A mean nearest-neighbour distance of 2.2933 Å, to within 0.0400 Å, is wanted from among 10 crystals of space group P4/mmm. The mean nearest-neighbour distance is worked out in SevenNet with SevenNet-0, one crystal at a time. Below are the candidates and their already known mean atomic mass.

```
candidate  mean atomic mass (u)
TiVN2                     31.71
HfNbC2                    73.85
SrEuSe2                   99.38
Ba2TaBiO6                 76.06
Al2Pt8Te                 158.38
K4HBr3                    49.64
Sr2NbAlO6                 39.11
BaNb2PbO6                 62.63
Al3NiRu2                  56.96
Al2CuIr                   77.43
```

Among crystals of space group P4/mmm, a higher mean atomic mass has mostly gone with a larger mean nearest-neighbour distance in earlier results. The search uses this as a guide, within crystals of space group P4/mmm.

Starting with BaNb2PbO6, the result is 2.2343 Å. The result falls short. Choosing a higher mean atomic mass leads to HfNbC2 (73.85 u), which gives 2.2850 Å. Having found the crystal that meets the target, the search stops after two runs.